This search goes through 10 crystals that contain caesium to find an elastic constant C11 of 25 GPa, within 2 GPa. We calculate the elastic constant C11 with PBE in the unnamed code for one crystal at a time.

Earlier calculations give the volume per atom of each candidate, as the following table lists.

```
candidate     structure  volume per atom (Å³)
CsLiMoO4          F-43m                 22.10
Cs2MoCl6          Fm-3m                 33.16
CsRbPtBr3Cl3        R3m                 33.95
CsRbBr2          P4/mmm                 39.61
Cs2NaMoF6         Fm-3m                 18.22
Cs2RbCl3         I4/mmm                 42.22
CsNiCl3        P6_3/mmc                 28.23
Cs2WCl6           Fm-3m                 32.80
Cs4TiGeCl12        R-3m                 33.07
Cs2ZrBr2F4       P4/mmm                 27.98
```

Earlier results for crystals that contain caesium show that those with a larger volume per atom mostly have a lower elastic constant C11, and this guides the choice of the next candidate.

We begin with Cs2MoCl6 and obtain 11 GPa. Too low, so we pick a crystal with a smaller volume per atom, namely Cs2ZrBr2F4 at 27.98 Å³. It yields 57 GPa. The last two points, on a straight line, place the target near a volume per atom of 31.58 Å³. We choose Cs2WCl6, whose volume per atom of 32.80 Å³ comes closest, and obtain 13 GPa. The result lies below the target. We therefore turn to CsNiCl3, whose volume per atom of 28.23 Å³ is smaller, and obtain 24 GPa. This value meets the target of 25 GPa, so the search has found its crystal.